The task is to find, among 17 crystals of space group Cm, a crystal whose formation energy lies within 0.05 eV/atom of -0.30 eV/atom. Candidates are calculated one after the other with rVV10 in the unnamed code. Earlier calculations give the following volume per atom for each of the candidates.

```
candidate      volume per atom (Å³)
NbMoS4                        19.10
GeSn2Sb6Te9S3                 31.66
Pb4NClF4                      22.35
Al2Ga4As3I3                   29.30
NbMoTe4                       27.06
Pt2MoSnS8                     20.75
WMo3Te5S3                     23.56
W2Mo2TeSe7                    22.05
Pd2SiGeS6                     21.63
ScBN2                          9.82
V2Te2SeS                      22.83
Mo4Te5S3                      23.80
GeSn3O4                       17.86
CrW2MoO12                     12.65
NbMoSe4                       21.87
GePb3O4                       18.44
Ga2B4AsN5                     13.44
```

Since earlier results for crystals of space group Cm show a larger volume per atom mostly going with a higher formation energy, the volume per atom is used to guide the choice.

Starting with W2Mo2TeSe7, the calculation gives -0.46 eV/atom. The result lies below the target. The next candidate therefore has a larger volume per atom: Mo4Te5S3, at 23.80 Å³, which gives -0.45 eV/atom. With the value too low, a candidate with a larger volume per atom follows. NbMoTe4, whose volume per atom is 27.06 Å³, gives -0.27 eV/atom. This matches the target of -0.30 eV/atom, so the search stops with this crystal.